**Finding a target shear modulus among crystals that contain vanadium**

Among 14 crystals that contain vanadium, I searched for the one whose shear modulus is 25.17 GPa, with a tolerance of 5.00 GPa. I calculated the shear modulus for each candidate in turn using PET-OMat-S in UPET 0.3.1.

The following table shows the formation energy of the candidates, as known from earlier calculations.

| candidate | structure | formation energy (eV/atom) |
|---|---|---|
| Nb3V2N5 | R-3m | -0.9457 |
| VGaGeC | R3m | 0.4524 |
| VCu3 | P4/mmm | 0.0636 |
| VFeNi3Pt3 | P-4m2 | -0.2720 |
| VSi4C5 | P3m1 | -0.1226 |
| VFeGe | P-62m | -0.2249 |
| Ta2NbVN4 | Pmm2 | -1.1603 |
| V2Cu3Ir3 | P-4m2 | -0.1332 |
| HfV2C3 | Immm | -0.5436 |
| VSi5C6 | P3m1 | -0.1466 |
| MgVAsP | P-6m2 | -0.4208 |
| HfVSi8C10 | Cm | -0.1155 |
| Nb4V2C3N3 | C2/m | -0.7200 |
| HfV3Co4 | Im-3m | -0.1106 |

I chose the next candidate based on earlier results for crystals that contain vanadium, where a higher formation energy usually comes with a lower shear modulus.

I began the search with Ta2NbVN4 and obtained 219.55 GPa.

Since the result was above the target, I moved to a higher formation energy and tried VGaGeC (0.4524 eV/atom), which gave 24.08 GPa.

I took this crystal as the answer, having made two runs.